Among 13 crystals with the rutile structure, we seek one whose density is 4.957 g/cm³ within 0.200 g/cm³, calculating candidates one by one with PBE in VASP.

For each candidate, the mean atomic mass is available beforehand, as shown below.

| candidate | mean atomic mass (u) |
|---|---|
| Mo2Sn | 103.54 |
| MgC2 | 16.11 |
| SnTe2 | 124.64 |
| PbF2 | 81.73 |
| ZnTl2 | 158.05 |
| CsH2 | 44.98 |
| Be2Te | 48.54 |
| As2O | 55.28 |
| H2Se | 27.00 |
| Cs2Cl | 100.42 |
| Pb2Se | 164.46 |
| RhH2 | 34.98 |
| In2O | 81.88 |

For crystals with the rutile structure, previous results indicate that the density tends to be higher when the mean atomic mass is higher. This tendency informs which candidate is tried. We begin with Pb2Se, which gives 7.519 g/cm³. The value lies above the target, and Mo2Sn, whose mean atomic mass of 103.54 u is lower, is tried next. The result is 7.297 g/cm³. As the result exceeds the target, the next candidate should have a lower mean atomic mass. As2O, with 55.28 u, yields 5.137 g/cm³. This crystal therefore meets the requirement, and the search is complete.